The aim is to find, among 8 crystals of four elements, a crystal whose Debye temperature is 446.53 K to within 10.00 K. The Debye temperature was computed with SevenNet-l3i5 in SevenNet, one candidate at a time.

From earlier calculations, the mean nearest-neighbour distance of each candidate is known. We list these values here.

| candidate | mean nearest-neighbour distance (Å) |
|---|---|
| Ta3W3C2N (P3) | 2.1274 |
| SrMgC2O6 (Pmc2_1) | 1.4975 |
| HfGe2SnO8 (I-4) | 1.8512 |
| NiCuAg2Sn4 (C2/m) | 2.6519 |
| Ga2In2SbN3 (P1) | 2.1002 |
| LuYSi2O7 (C2/c) | 1.7493 |
| NbCrWN3 (R32) | 2.1253 |
| Ga2InAs2N (P3m1) | 2.2588 |

The choice is guided by earlier results for crystals of four elements: those with a larger mean nearest-neighbour distance mostly have a lower Debye temperature.

1. The search begins with NiCuAg2Sn4. Its Debye temperature is 172.96 K.
2. The result falls short of the target, which points to a crystal with a smaller mean nearest-neighbour distance. For HfGe2SnO8, with 1.8512 Å, the value is 447.34 K.

This crystal satisfies the target of 446.53 K, which ends the search.